To identify which of 11 crystals that contain tungsten reaches a density of states near the Fermi level of 0.86 states/eV per atom within 0.03 states/eV per atom, the density of states near the Fermi level is calculated candidate by candidate with r2SCAN as implemented in GPAW.

Known values of the mean atomic mass for the candidates are collected in the following table.

```
candidate,structure,mean atomic mass (u)
VWCN,R3m,65.20
PtRuW2,Pmm2,165.96
ReW,CsCl type,185.03
TiTaW2Si4,Pmm2,88.60
ZrTaW,Imma,152.00
WSiC2,Pmc2_1,58.99
TiAl6W,C2/m,49.20
PtIrRuW,Pmm2,168.05
TaWMoAs3,Amm2,114.25
Ta2WSi6,C222,79.36
HfWO4,P4/mmm,71.05
```

In earlier results for crystals that contain tungsten, crystals with a higher mean atomic mass were mostly found to have a higher density of states near the Fermi level, and this was taken into account in choosing the next candidate.

For TiAl6W, the first crystal calculated, the density of states near the Fermi level comes out as 0.19 states/eV per atom. To raise the result, a crystal with a higher mean atomic mass is selected: ZrTaW (152.00 u). Its calculation yields 1.15 states/eV per atom. Linear estimation based on the previous two results points to a mean atomic mass of about 120.95 u. Accordingly, TaWMoAs3, with 114.25 u, is calculated next, giving 0.50 states/eV per atom. After three runs, the search was concluded without a match. A mean atomic mass between 114.25 u and 152.00 u is indicated for the sought crystal by the guiding rule and the data collected, but no untried candidate lies within that range. The nearest result was that of ZrTaW, 1.15 states/eV per atom.